Out of 8 films that contain fluorine we seek one whose net spin moment per atom is 0.331 μB to within 0.010 μB, computing the net spin moment per atom for one candidate at a time with PBE in Quantum ESPRESSO 7.5.

The table below summarises the mean nearest-neighbour distance for each candidate, taken from earlier calculations.

| candidate | crystal structure | film | mean nearest-neighbour distance (Å) |
|---|---|---|---|
| MgNiF4(100) | Cmmm | 6.6 Å | 1.96 |
| VBiN2F2(010) | Cmmm | 3.8 Å | 1.99 |
| CrCuF4(100) | Cmmm | 6.8 Å | 1.96 |
| LiFeF4(100) | Cmmm | 9.7 Å | 1.88 |
| Rb2LiFeF6(11-20) | P-3m1 | 12.1 Å | 2.11 |
| Rb2KCrF6(110) | Fm-3m | 9.5 Å | 2.19 |
| Cs2TlFeF6(110) | Fm-3m | 9.9 Å | 2.25 |
| AlFeF5(100) | Immm | 7.2 Å | 1.82 |

The choice of candidates is guided by a trend seen in earlier results for films that contain fluorine: where the mean nearest-neighbour distance is larger, the net spin moment per atom is mostly smaller. The first candidate is AlFeF5(100), with a net spin moment per atom of 0.571 μB. The value is too high, so the search turns to a larger mean nearest-neighbour distance: VBiN2F2(010), at 1.99 Å, gives 0.174 μB. The result lies below the target, which points to a smaller mean nearest-neighbour distance. The next candidate is LiFeF4(100), with 1.88 Å, and it gives 0.787 μB. Since the value is too high, the next crystal should have a larger mean nearest-neighbour distance. The choice is MgNiF4(100), at 1.96 Å, and it yields 0.333 μB. The deviation is within the tolerance. The crystal sought has therefore been found after four runs.